We wish to determine the pressure for which TaMoC2 (R-3m) has a density of 11.857 g/cm³, allowing a tolerance of 0.020 g/cm³. Each trial is a calculation with PBE, carried out in Quantum ESPRESSO 7.5. Runs may be carried out at 0, 3, 6 and 9 GPa, and at no other settings.

Starting at 3 GPa, we obtain 11.670 g/cm³. Because pressure raises the density, a result that is too low tells us on which side of the current setting to look. The next run uses 6 GPa and yields 11.772 g/cm³.

Drawing a straight line through the two most recent points, we expect the target at roughly 8.5 GPa. The closest setting we can use is 9 GPa. It gives 11.871 g/cm³. This lies within the tolerance of the target, and the search ends here after three runs.